Fermi velocity of TiRu (CsCl type) as a function of strain along [110] under uniaxial stress

The question is which strain along [110] under uniaxial stress brings the Fermi velocity of TiRu (CsCl type) to 7.525 ×10⁵ m/s, with a tolerance of 0.009 ×10⁵ m/s. It is answered with r2SCAN calculations in VASP. The available settings are limited to -2.4, -1.2, 0, +1.2 and +2.4 %.

Starting at 0 %, the result is 7.471 ×10⁵ m/s.

Since the result is too low and the direction of change is unknown from one point, a run at +2.4 % is added. It yields 7.333 ×10⁵ m/s.

The last two runs define a straight line that meets the target at about -0.9 %. Running at the nearest available setting, -1.2 %, gives 7.498 ×10⁵ m/s.

Since the last step fell short of the target, the next setting is -2.4 %. The result is 7.520 ×10⁵ m/s.

With this result the target of 7.525 ×10⁵ m/s is met within the tolerance, after four runs in total.